### A target electronic permittivity among crystals of space group I-42m

The target is an electronic permittivity of 5.087, with a tolerance of 0.070. There are 12 crystals of space group I-42m to choose from. Each electronic permittivity comes from a PBEsol calculation in the unnamed code. The table below lists the minimum direct gap of each candidate. These values come from earlier calculations.

```
candidate,minimum direct gap (eV)
Ga4CN2O,1.636
Li2HgSiSe4,1.373
Zn2AlCuS4,1.699
ZnGa2GeN4,1.629
Mg2AlAgS4,2.456
Be2GaCuS4,2.355
Mg2AlAgTe4,1.663
Be2AlCuS4,2.320
Mg2AlAgSe4,1.733
Al4CN2O,2.412
Hf3TiO8,3.575
NaMg2AlTe4,2.153
```

The choice of candidate relies on earlier results for crystals of space group I-42m. In those results, the electronic permittivity is mostly lower where the minimum direct gap is larger.

1. The first candidate is Be2GaCuS4. Its electronic permittivity comes out as 6.736.
2. The value is too high. The next crystal, Mg2AlAgS4, has a larger minimum direct gap of 2.456 eV. The result is 5.026.

The result is within the tolerance of the target. This crystal is the answer, found after two runs.